Which of 10 crystals of space group I422 has a volume per atom of 19.218 Å³, within 0.800 Å³? The volume per atom is calculated for one candidate at a time, with PBEsol in GPAW.

All candidates have a known mean atomic mass. The table gives these values.

| candidate | mean atomic mass (u) |
|---|---|
| Al4CuRu | 45.4 |
| Na4MgAu | 52.2 |
| SrCaO4 | 31.9 |
| In4NiCu | 96.9 |
| Zr2WMoTe16 | 125.2 |
| BaAl2Te4 | 100.2 |
| Sr4LiMg | 63.6 |
| In4CuAg | 105.1 |
| KNaGa2Te4 | 89.0 |
| Al4CoCu | 38.4 |

Among crystals of space group I422, a higher mean atomic mass mostly goes with a larger volume per atom. This follows from earlier results and guides the search.

For Sr4LiMg, the first candidate, the calculated volume per atom is 42.650 Å³. Since the value is too high, we move to a lower mean atomic mass. The candidate is SrCaO4 (31.9 u), which gives 12.426 Å³. A straight line through the last two points suggests a mean atomic mass of about 39.0 u. The candidate left that comes nearest is Al4CoCu, with 38.4 u. It gives 13.937 Å³. A straight line through the last two results puts the target at a mean atomic mass of about 61.1 u. Of the candidates left, Na4MgAu comes nearest, with 52.2 u. It gives 27.659 Å³. The last two results, on a straight line, put the target near 43.7 u in mean atomic mass. The nearest remaining candidate, Al4CuRu (45.4 u), gives 15.107 Å³. The search ends without a match. From the results so far and the search rule, the wanted crystal should have a mean atomic mass between 45.4 u and 52.2 u. No untried candidate lies in that range. The closest result was that of Al4CuRu, at 15.107 Å³.